Calculations with r2SCANh in VASP are made one candidate at a time, to find which of 11 crystals that contain calcium has a minimum direct gap of 1.9 eV, within 0.2 eV. These values rest on structures that had already been relaxed with a different method, PBEsol. The mean atomic mass of every candidate is already known and is listed below.

<table>
<tr><th>candidate</th><th>structure</th><th>mean atomic mass (u)</th></tr>
<tr><td>CaZn2N2</td><td>P-3m1</td><td>40</td></tr>
<tr><td>CaTiO3</td><td>cubic perovskite</td><td>27</td></tr>
<tr><td>CaCdCu4Sn2S8</td><td>P-42m</td><td>56</td></tr>
<tr><td>CaS</td><td>rock salt</td><td>36</td></tr>
<tr><td>BaCaLi2Sb2</td><td>P-3m1</td><td>72</td></tr>
<tr><td>CaWO4</td><td>I4_1/amd</td><td>48</td></tr>
<tr><td>CaCl2</td><td>fluorite</td><td>37</td></tr>
<tr><td>BaCaLi2Bi2</td><td>P-3m1</td><td>102</td></tr>
<tr><td>Ca2MgS3</td><td>Immm</td><td>33</td></tr>
<tr><td>BaCaLi2As2</td><td>P-3m1</td><td>57</td></tr>
<tr><td>Ca3BiAs</td><td>Pm-3m</td><td>81</td></tr>
</table>

Among crystals that contain calcium, a higher mean atomic mass has mostly gone together with a smaller minimum direct gap in earlier results, and that pattern guides the search.

The search starts with CaS, which gives 4.3 eV.

Since the value is above the target, BaCaLi2Sb2 follows, its mean atomic mass of 72 u being higher. It returns 1.5 eV.

Since the value is below the target, CaCdCu4Sn2S8 follows, its mean atomic mass of 56 u being lower. It returns 1.2 eV.

That result for CaCdCu4Sn2S8 does not fit the rule of thumb, showing that more than mean atomic mass is at play. More candidates remain to be tried. Since the value is below the target, CaZn2N2 follows, its mean atomic mass of 40 u being lower. It returns 1.9 eV.

That matches the target of 1.9 eV, so this crystal is the one sought.